## Screening crystals of space group Cm that contain oxygen for a chosen formation energy

Goal: among 8 crystals of space group Cm that contain oxygen, find one whose formation energy is -2.0128 eV/atom within 0.0200 eV/atom. Calculations use PBE in GPAW, one crystal at a time.

For each candidate, the volume per atom is known from earlier calculations:

<table>
<tr><th>candidate</th><th>volume per atom (Å³)</th></tr>
<tr><td>TiSiN2O</td><td>13.40</td></tr>
<tr><td>AlGa3O6</td><td>10.85</td></tr>
<tr><td>Si2Sn2SO7</td><td>13.47</td></tr>
<tr><td>ZrSiN2O</td><td>14.60</td></tr>
<tr><td>ZnCdSn4O6</td><td>17.90</td></tr>
<tr><td>HfSiN2O</td><td>14.55</td></tr>
<tr><td>HfGeSn2O8</td><td>13.38</td></tr>
<tr><td>Mg2SiGeO6</td><td>10.02</td></tr>
</table>

For crystals of space group Cm that contain oxygen, those with a larger volume per atom mostly have a higher formation energy. We use this to choose the next candidate.

The first candidate is ZrSiN2O. Its formation energy comes out as -1.6825 eV/atom.

Above target. TiSiN2O has a smaller volume per atom, 13.40 Å³, and gives -1.6353 eV/atom.

For TiSiN2O, the value moved away from the target. The volume per atom does not explain everything, so we keep searching. Since the result is too high, the next candidate has a smaller volume per atom: AlGa3O6, at 10.85 Å³, giving -2.0689 eV/atom.

Too low. Next is HfGeSn2O8, whose volume per atom is larger, at 13.38 Å³. The result is -2.0053 eV/atom.

That matches -2.0128 eV/atom. The search ends after four runs.